Using SIESTA with PBEsol+D3, we go through 12 crystals of three elements, one at a time, to find a longitudinal speed of sound of 5.040 km/s within 0.090 km/s.

Earlier calculations give the mean nearest-neighbour distance of each candidate, listed below.

| candidate | structure | mean nearest-neighbour distance (Å) |
|---|---|---|
| Ga3AlAs4 | P-43m | 2.451 |
| Mg2TeSe | Pmn2_1 | 2.617 |
| CuAsN2 | I-42d | 1.898 |
| Zn4TeSe3 | P-43m | 2.469 |
| In3AsP2 | C222_1 | 2.561 |
| Zn4S3O | P-43m | 2.130 |
| AlAgS2 | I-42d | 2.316 |
| Ga2SbP | P-4m2 | 2.459 |
| ZnGa2O4 | spinel | 1.975 |
| Zn2TeSe | Pmn2_1 | 2.484 |
| Ag2SiF6 | Fm-3m | 1.928 |
| MgZnSe2 | P3m1 | 2.478 |

Among crystals of three elements, a larger mean nearest-neighbour distance has mostly gone with a lower longitudinal speed of sound in earlier results, which helps us decide what to try. We start with ZnGa2O4, whose longitudinal speed of sound comes out as 7.017 km/s. Since the result is above the target, we pick a crystal with a larger mean nearest-neighbour distance, namely Zn2TeSe (2.484 Å). It gives 3.899 km/s. A straight line through the last two results puts the target at a mean nearest-neighbour distance of about 2.298 Å. Of the crystals left, AlAgS2 comes nearest, at 2.316 Å, and gives 5.077 km/s. This crystal is the one we were looking for, and the search stops here.